This part of the data set asks which of 13 films that contain tellurium has an ionisation energy of 7.09 eV, within 0.06 eV. The ionisation energy is calculated for one candidate at a time with HSE06@PBE in GPAW. The geometries were not relaxed with the method used for the values here, but with PBEsol.

The table below lists the band gap of each candidate, taken from earlier calculations.

| candidate | crystal structure | film | band gap (eV) |
|---|---|---|---|
| Zn2Cd2Te3S(11-20) | – | 9 Å, S at the surface | 2.2 |
| Zn2TeSe(100) | Pmn2_1 | 4.1 Å | 3.6 |
| LiAgTe(110) | half-Heusler | 9.2 Å | 2.0 |
| Zn4TeSe3(10-10) | – | 14 Å, Te at the surface | 1.9 |
| Pb2TeS(010) | C2/m | 17.6 Å | 1.2 |
| Mg3Te2S(11-20) | P3m1 | 10.9 Å | 3.1 |
| Pb5TeS4(110) | I4/m | 20.1 Å | 1.0 |
| Ge3Sn2Te3S2(010) | Cm | 4.1 Å | 1.4 |
| PbTe(001) | rock salt | 19.3 Å | 1.4 |
| Mg2HgTe2Se(100) | Imm2 | 9.0 Å | 2.2 |
| Zn2Te3O8(001) | C2/c | 5.8 Å | 4.9 |
| ZnBe2CdTe3Se(010) | Cm | 6.2 Å | 2.3 |
| Zn3Te2Se(10-10) | – | 11 Å, Se at the surface | 2.4 |

The choice of candidates is guided by earlier results for films that contain tellurium. In these, a larger band gap has mostly come with a higher ionisation energy.

First, Mg2HgTe2Se(100) is calculated. Its ionisation energy is 5.91 eV.

Too low, so the next choice is Zn2TeSe(100), whose band gap is larger (3.6 eV). The result is 6.37 eV.

To bring the result up, the search picks a crystal with a larger band gap: Zn2Te3O8(001) (4.9 eV). It gives 7.06 eV.

This crystal fits the search, and no further candidates are needed.